Sought: the biaxial strain in the (0001) plane at which GaAlSb2 (R3m) has a strain normal to the plane of 0.6 %, within 0.1 %. Calculated with PET-OMAD-S in UPET 0.3.1. The available settings are limited to -2.4, -1.2, +1.2 and +2.4 %.

Starting at -2.4 % gives 1.3 %.

The value so far is too high. Since a crystal that is stretched in a plane usually gets thinner across it, the next run uses -1.2 %, which gives 0.6 %.

The result is within the tolerance, and the search stops.